The task is to find, among 16 sheets that contain chlorine, a crystal whose electron affinity is 4.53 eV to within 0.10 eV. Each candidate is calculated in turn with rev-vdW-DF2, using Quantum ESPRESSO.

The table below lists the band gap of every candidate, taken from earlier calculations.

```
candidate                     form  band gap (eV)
PbCl2      turned 180°, Cl over Cl            2.9
CaCl2                     2 layers            5.5
ZnGeCl6                   2 layers            2.3
GeSnPCl                   2 layers            1.0
CoIrCl6                   2 layers            1.0
ZnCl2                     2 layers            4.2
PbHClO                    2 layers            2.9
MgCl2                     2 layers            5.7
ZrNCl                     2 layers            1.8
CdSiCl6               single layer            3.7
AgPb4ClO4                 2 layers            2.6
WCl2O2                    2 layers            2.0
Cd3Br4Cl2                 2 layers            3.0
CdSnCl4               single layer            3.0
CdCl2                     3 layers            3.5
Ge2NCl                    2 layers            1.0
```

For sheets that contain chlorine, earlier results suggest that a larger band gap mostly goes with a smaller electron affinity. This trend helps us decide which candidate to try next.

The first candidate is ZnGeCl6, and the calculation gives 5.52 eV.

Since we are above the target, the next candidate should have a larger band gap. We choose CdSiCl6, whose band gap is 3.7 eV, and get 3.99 eV.

That falls short of the target, so we move to PbCl2, which has a smaller band gap of 2.9 eV. The calculation gives 4.57 eV.

That makes this crystal the one sought, and no further candidates need to be checked.